At which share of S replaced by Se does the density of AlWS4 (Cmmm) reach 5.125 g/cm³, within 0.090 g/cm³? We answer this with a series of HSE06 calculations in the unnamed plane-wave code. Only the settings 0, 25, 50, 75 and 100 % were available for the calculations, and any answer must be drawn from them.

Starting at 75 %, the calculation returns 6.106 g/cm³. The value is too high. Because one run cannot indicate the direction, a second one at 50 % is needed, and it gives 5.832 g/cm³. The direction was right, the distance not yet sufficient, so the next run at 0 % gives 4.961 g/cm³. With the target bracketed by the runs at 0 % and 50 %, the next calculation at 25 % gives 5.409 g/cm³. No setting reached the target. The neighbouring settings 0 % and 25 % bracket 5.125 g/cm³, but neither result falls within the tolerance. The closer of the two is 0 %, at 4.961 g/cm³, and a straight line between the two results reaches the target at about 9 %.

The following table summarizes each of the runs described above, listed in the order they were made.

```
share replaced (%)  density (g/cm³)
75                            6.106
50                            5.832
0                             4.961
25                            5.409
```